Selecting among crystals of three elements by mean nearest-neighbour distance

Using rev-vdW-DF2 in VASP 6.6.1, we calculate the mean nearest-neighbour distance of 10 crystals of three elements one by one until we find a value within 0.02 Å of 2.27 Å. We already have the mean atomic mass for all candidates, as listed here.

| candidate | structure | mean atomic mass (u) |
|---|---|---|
| SrSn2O3 | P4/nmm | 62.17 |
| Cr2PCl | R3m | 42.60 |
| MgPbS2 | P3m1 | 73.91 |
| B3P2N | Cmcm | 18.06 |
| MoSn2Te6 | R-3 | 122.11 |
| Sn2SeS | Pmc2_1 | 87.11 |
| CrPTe3 | C2/m | 93.15 |
| In2BiBr | P-6m2 | 129.63 |
| HfSn3Se8 | P-3m1 | 97.20 |
| MnTeS | P-6m2 | 71.53 |

Earlier results for crystals of three elements show that those with a higher mean atomic mass mostly have a larger mean nearest-neighbour distance. We use this to guide the choice of the next candidate.

Run 1: HfSn3Se8, giving 2.71 Å. Since the value is too high, the next choice is SrSn2O3, whose mean atomic mass of 62.17 u is lower. It yields 2.26 Å. This is close enough to the target, and the search among the candidates ends here after two runs.